## Tuning the mean nearest-neighbour distance of YAl3In2N6 (Cm) by biaxial strain in the (001) plane

We determine the biaxial strain in the (001) plane for which the mean nearest-neighbour distance of YAl3In2N6 (Cm) comes to 1.9580 Å, within 0.0005 Å, by a sequence of calculations with PBEsol in VASP. At settings other than -1, -0.5, 0, +0.5 and +1 %, no runs could be done.

Starting at +1 %, one obtains 1.9653 Å. The current result is too high, and stretching a crystal usually moves its atoms apart. This fixes the side on which the next setting is chosen. At +0.5 % the calculation gives 1.9627 Å.

By a linear estimate based on the last two runs, the target lies at about -0.40 %. The next run is therefore at -0.5 %, with the result 1.9577 Å. This lies within the tolerance, and the search ends after three runs.